### Finding a target mean nearest-neighbour distance among crystals that contain sulfur

The task was to find a crystal with a mean nearest-neighbour distance of 2.376 Å, within 0.030 Å, among 11 crystals that contain sulfur. Calculations used SCAN+rVV10 in VASP, one crystal after another.

The table below lists the known mean atomic mass of each candidate.

| candidate | structure | mean atomic mass (u) |
|---|---|---|
| Bi2Te2S | R-3m | 141 |
| As2H2C9S2Cl2 | P-1 | 23 |
| Cd4TeS3 | P-43m | 84 |
| BeS | P-3m1 | 21 |
| TiS2 | Cm | 37 |
| TiS2 | P4_2/mnm | 37 |
| Li2CuPS4 | I-4 | 30 |
| ZnS | P6_222 | 49 |
| Cd5HgSe2S4 | P3m1 | 87 |
| Bi4Te4SO | P2/m | 139 |
| Mg2TeS | Cm | 52 |

Earlier results for crystals that contain sulfur showed a pattern. Those with a higher mean atomic mass mostly had a larger mean nearest-neighbour distance. This guided the choice. We started with Bi2Te2S. It gave 3.014 Å. Above the target. A crystal with a lower mean atomic mass was needed. We took Cd4TeS3 (84 u), which gave 2.586 Å. A straight line through the last two results put the target at a mean atomic mass of about 56 u. Of the crystals left, Mg2TeS came nearest, with 52 u. It gave 2.536 Å. Too high. The next candidate needed a lower mean atomic mass. TiS2 (P4_2/mnm) had 37 u and gave 2.365 Å. This was the crystal we were looking for. The search stopped.